Among 16 films with (11-20) faces that contain selenium, we searched for one with an ionisation energy of 6.18 eV, within 0.06 eV, calculating the ionisation energy with r2SCAN in VASP for one candidate at a time. For each candidate, the band gap had been obtained in earlier calculations. These values are shown below.

```
candidate           crystal structure    film  band gap (eV)
ZnBeCdSe3(11-20)                 P3m1   7.9 Å          2.437
Mg2Zn2SeS3(11-20)                P3m1   9.9 Å          3.026
MnZn4Se5(11-20)                   R3m   4.1 Å          2.031
Sn3TeSe2(11-20)                 P-3m1   8.7 Å          0.928
MgZnSeS(11-20)                   P3m1  10.0 Å          3.063
Hg2SeS(11-20)                    P3m1   4.2 Å          1.595
MgSnPbSe3(11-20)                 P3m1   6.2 Å          0.643
Cd5SeS4(11-20)                    R3m   6.2 Å          2.099
Hg2TeSe(11-20)                    R3m   4.6 Å          1.450
GeSn4Te4Se(11-20)                 R3m   4.3 Å          1.116
CdHg2Te2Se(11-20)                P3m1   6.9 Å          1.259
Be4CdSe2S3(11-20)                 R3m   5.4 Å          2.899
SnPbSe2(11-20)                   R-3m   4.3 Å          1.507
ZnSe(11-20)                  wurtzite   6.1 Å          2.809
Cd2Hg2Te3Se(11-20)                R3m   4.6 Å          1.811
ZnCdSe2(11-20)                   P3m1   8.3 Å          2.211
```

Among films with (11-20) faces that contain selenium, a larger band gap had mostly gone with a higher ionisation energy in earlier results, and this was used to select the next candidate.

First, 6.07 eV was obtained for ZnBeCdSe3(11-20).

To raise the result, we selected ZnSe(11-20), whose band gap of 2.809 eV was larger, and obtained 6.18 eV.

The search among crystals ended here, as this candidate matched the target within the tolerance.